The aim is an in-plane stress of -4.5 GPa for ZrTiS4 (P-3m1), within 0.4 GPa, and the biaxial strain in the (0001) plane needed for it is determined by calculation (r2SCAN+D3(BJ), VASP 6.6.1). Only the settings -2.4, -1.2, +1.2 and +2.4 % are available for the runs.

A first run was made at +1.2 %, giving 2.0 GPa. The result so far is too high. Given that more stretching needs more tensile stress, the appropriate next setting is -2.4 %, and the value obtained with it is -4.6 GPa.

As the target is reached within the tolerance, the search is stopped. Two runs were made in all. Interpolation between the runs places the exact value of -4.5 GPa at about -2.35 %.